Adjusting the thickness of a film with (101) faces to reach a set density of states near the Fermi level in Hf2Ge (I4/mcm)

The aim was to find the thickness of a film with (101) faces for which Hf2Ge (I4/mcm) has a density of states near the Fermi level of 1.12 states/eV per atom, to a tolerance of 0.03 states/eV per atom. Calculations were carried out with PBEsol in VASP. Runs are available at 4.1, 6.2, 8.2 and 10.3 Å and at no other settings.

The first run was performed at 8.2 Å and gave 0.72 states/eV per atom.

The value is too low, and one point alone does not indicate the direction of the trend. A second run at 10.3 Å gave 0.63 states/eV per atom.

The last step moved in the wrong direction, so the next calculation was made on the other side, at 4.1 Å. It gave 1.14 states/eV per atom.

The result is within the tolerance, and no further runs were needed. In total the search took three runs.